Which of these 13 crystals that contain bromine has a maximum zone-centre phonon frequency without LO shift of 175.4 cm⁻¹, within 20.0 cm⁻¹? The maximum zone-centre phonon frequency without LO shift is calculated for one candidate at a time with MACE-MPA-0 in MACE. From earlier calculations, we already know the volume per atom of every candidate. The table lists them.

```
candidate           volume per atom (Å³)
CaCdAsBr (P-6m2)                  31.167
Cr2Br5 (C2/c)                     27.932
CsBr (rock salt)                  49.396
RbPb2AsBr2 (P-6m2)                35.303
LiMgHBr2 (P2/m)                   20.675
KScBr4 (Cmmm)                     38.289
MgVPBr (Pmm2)                     25.385
Zn2SbBr (R-3m)                    23.463
Li3Ag2BrCl4 (R3m)                 24.904
Sr2SBr2 (Ibam)                    36.819
SbBrO2 (P4/mmm)                   20.861
Na3CuBr4 (P-43m)                  32.672
InP2BrO4 (P4/mmm)                 13.174
```

Earlier results for crystals that contain bromine show that those with a larger volume per atom mostly have a lower maximum zone-centre phonon frequency without LO shift. We use this to choose the next candidate. First up is MgVPBr, with a maximum zone-centre phonon frequency without LO shift of 370.4 cm⁻¹. The result is too high. We move to Na3CuBr4, whose volume per atom is larger at 32.672 Å³, and get 170.3 cm⁻¹. Found it after two runs. The search ends.